We want to find the biaxial strain in the (10-10) plane at which the volume per atom of GaIn3Se4 (P3m1) reaches 28.175 Å³, within 0.080 Å³. To answer this, we run MACE-MPA-0+D3(BJ) calculations in MACE. The settings open to us are limited to -2, -1, 0, +1 and +2 %, so only these can be considered.

The first run, at +1 %, gives 29.260 Å³. The result is too high. Physics helps with the next choice here: stretching a crystal usually gives it more volume. Following this, we move to 0 %, which gives 28.820 Å³. By a linear estimate through the last two runs, the target lies near −1.5 %. The run at −1 %, the nearest available setting, gives 28.392 Å³. Since the last step went the right way without going far enough, we take −2 %, further along. It yields 27.971 Å³. No available setting meets the target of 28.175 Å³. It lies between the results for the neighbouring settings −2 % and −1 %, yet both miss it by more than the tolerance. The best we can offer is −2 %, which gives 27.971 Å³, and a linear interpolation puts the target at roughly −1.5 %.

For reference, here are all of these runs again, in the order in which they were made.

| strain (%) | volume per atom (Å³) |
|---|---|
| 1 | 29.260 |
| 0 | 28.820 |
| −1 | 28.392 |
| −2 | 27.971 |